### A target mean nearest-neighbour distance among crystals that contain germanium

The aim is to find, among 12 crystals that contain germanium, a crystal whose mean nearest-neighbour distance is 2.61 Å within 0.03 Å. Each candidate is calculated in turn with PBE+D3(BJ) in VASP. The known mean atomic masses of the candidates are listed below.

```json
[
  {"candidate": "GeSbAsSe4 (R3m)", "mean atomic mass (u)": 84},
  {"candidate": "Mg2GeSnN4 (Pc)", "mean atomic mass (u)": 37},
  {"candidate": "GeS2 (Fdd2)", "mean atomic mass (u)": 46},
  {"candidate": "Zn2Ge2Te3Se3 (Cm)", "mean atomic mass (u)": 90},
  {"candidate": "GePb2C (P3m1)", "mean atomic mass (u)": 125},
  {"candidate": "ZnGePbS4 (R3m)", "mean atomic mass (u)": 68},
  {"candidate": "ZrGe2SnSe8 (Pmm2)", "mean atomic mass (u)": 82},
  {"candidate": "Sc2GeTe2Se2 (R-3m)", "mean atomic mass (u)": 82},
  {"candidate": "ZnAl2GeO6 (P-3m1)", "mean atomic mass (u)": 29},
  {"candidate": "GeSe2 (Ibam)", "mean atomic mass (u)": 77},
  {"candidate": "Ge2SeS3 (P3m1)", "mean atomic mass (u)": 53},
  {"candidate": "GeSnSe3S (P3m1)", "mean atomic mass (u)": 77}
]
```

For crystals that contain germanium, earlier results show that the mean nearest-neighbour distance is mostly larger when the mean atomic mass is higher, so the next candidate is chosen with that in mind.

1. The first calculation, for GeSbAsSe4, gives 2.72 Å.
2. That is too high, so a crystal with a lower mean atomic mass comes next: GeSe2, with 77 u. It gives 2.39 Å.
3. Too low, so the search moves to a higher mean atomic mass. ZrGe2SnSe8, at 82 u, gives 2.59 Å.

Its result matches the target of 2.61 Å within the tolerance, and the search stops after three runs.